This section searches 12 crystals that contain indium for a Young's modulus of 88.2 GPa, with a tolerance of 5.0 GPa. The calculations use PBEsol in GPAW and proceed candidate by candidate. Earlier calculations give the volume per atom of every candidate. These values are collected in the following table.

```
candidate,volume per atom (Å³)
YSc2InN4 (I4/mmm),12.34
ZrZn2In (P4/mmm),17.59
ZnIn2S4 (P-42m),23.28
LuIn2Si (P4/mmm),20.84
ScInO3 (P3m1),11.64
AlIn2SbAs2 (P3m1),28.29
InF3 (R-3c),14.96
AlIn3Sb4 (P3m1),32.98
InN (NiAs type),12.86
Li2InCd (F-43m),18.37
ScInSi2O7 (C2),11.82
GaInTl2Se4 (I-42m),26.14
```

Among crystals that contain indium, a larger volume per atom has in earlier results mostly gone together with a lower Young's modulus. The search draws on this tendency.

The first candidate is ScInSi2O7. Its Young's modulus comes out as 175.1 GPa. The next candidate, LuIn2Si, has a larger volume per atom of 20.84 Å³, since the last result was too high. It gives 86.9 GPa. The tolerance is satisfied. The search ends with this crystal.